The task is to find which of 12 crystals that contain lithium has a transverse speed of sound of 2.238 km/s, within 0.070 km/s. The transverse speed of sound is calculated for one candidate at a time with SevenNet-l3i5 in SevenNet 0.13.0.

Earlier calculations provide the mean nearest-neighbour distance for the candidates as follows.

| candidate | structure | mean nearest-neighbour distance (Å) |
|---|---|---|
| NaLi2Sb | Heusler | 2.963 |
| LiPd | WC type | 2.643 |
| LiScTaS4 | P2/m | 2.514 |
| LiNbS3 | R-3 | 2.419 |
| LiTlAg2 | I4/mmm | 2.992 |
| Li2AlGaO4 | Pc | 1.848 |
| Li2NbBiO6 | R-3 | 1.999 |
| Na2LiGa3Se3S3 | P31c | 2.615 |
| Li4ZrS3O | Cmc2_1 | 2.182 |
| LiZnCu2 | P4/mmm | 2.616 |
| Li11Co2 | I-43m | 2.686 |
| Li2Al3AgO6 | C2/m | 2.001 |

In crystals that contain lithium, the transverse speed of sound is mostly lower when the mean nearest-neighbour distance is larger, as earlier results show. The search uses this trend to pick candidates. For Li2NbBiO6, the first candidate, the result is 3.329 km/s. Since the value is above the target, a crystal with a larger mean nearest-neighbour distance is chosen next. This is LiScTaS4, at 2.514 Å, and it gives 2.252 km/s. With this value inside the tolerance, the crystal is the one sought, and the workflow finishes after two runs.